**Crystals that contain zinc screened for a given density**

The task was to find which of 10 crystals that contain zinc had a density of 5.15 g/cm³, within 0.07 g/cm³. The density was calculated with PET-MAD-S 1.6+D3(BJ) in UPET for one candidate at a time. For all candidates, the mean atomic mass was available in advance, as listed in the following table.

| candidate | mean atomic mass (u) |
|---|---|
| Cu2ZnSnSe4 (I-42m) | 78.4 |
| ZnSnAsP (I2_12_12_1) | 72.5 |
| Ba2ZnBi2 (Ibam) | 151.6 |
| Mg3ZnI8 (P-3m1) | 96.1 |
| NaZnAs (P4/nmm) | 54.4 |
| MgZnBr4 (P2/m) | 68.2 |
| Zn5HgTe6 (Cm) | 107.8 |
| ZnCdSeS (R3m) | 72.2 |
| ZnAl2P2I2 (Fmm2) | 62.2 |
| VZn2N3 (Cmc2_1) | 37.3 |

Earlier results for crystals that contain zinc showed that those with a higher mean atomic mass mostly had a higher density, and this guided the choice of candidates.

The search began with Zn5HgTe6. Its density was calculated as 6.17 g/cm³.

That was too high, so a crystal with a lower mean atomic mass came next: MgZnBr4, whose mean atomic mass was 68.2 u. It gave 4.43 g/cm³.

From the last two results, a linear estimate pointed to a mean atomic mass of about 84.6 u. Among the remaining candidates, Cu2ZnSnSe4 was closest, with 78.4 u, and its result was 5.72 g/cm³.

The last two results, joined by a straight line, suggested a mean atomic mass of about 73.9 u. The next run was therefore for ZnSnAsP, at 72.5 u, and gave 5.11 g/cm³.

With this result close enough to 5.15 g/cm³, the search among the crystals was complete.